Selecting one of the crystals of space group I-4 by its minimum direct gap

Among 10 crystals of space group I-4, I searched for one whose minimum direct gap equals 2.896 eV to within 0.090 eV, using r2SCAN calculations in VASP, one candidate at a time. Each candidate's formation energy was already available from earlier calculations. I list them here.

```
candidate,formation energy (eV/atom)
Be2GeSnAs4,-0.244
In2CdS4,-0.774
SiSnPb2As4,0.008
TiAlAgTe4,-0.476
HfCuAgHgS4,-0.738
SiGeS4,-0.588
ScPS4,-0.951
BPSe4,-0.139
Zr2SiGeO8,-3.113
Mg2VGaP4,-0.433
```

Earlier results for crystals of space group I-4 show that those with a higher formation energy mostly have a smaller minimum direct gap. I used this to guide the choice of the next candidate. Starting with TiAlAgTe4, I obtain 1.216 eV. To raise the result, I turned to ScPS4, which has a lower formation energy of -0.951 eV/atom. Its result is 1.978 eV. Because this is too low, I picked Zr2SiGeO8 next, with a lower formation energy (-3.113 eV/atom). The calculation yields 4.779 eV. The closest value I obtained was 1.978 eV, for ScPS4. Taken together with the rule used to guide the search, the results so far place the formation energy of the wanted crystal between -3.113 eV/atom and -0.951 eV/atom. Because none of the remaining untried candidates lies in that window, the search ends here without a match.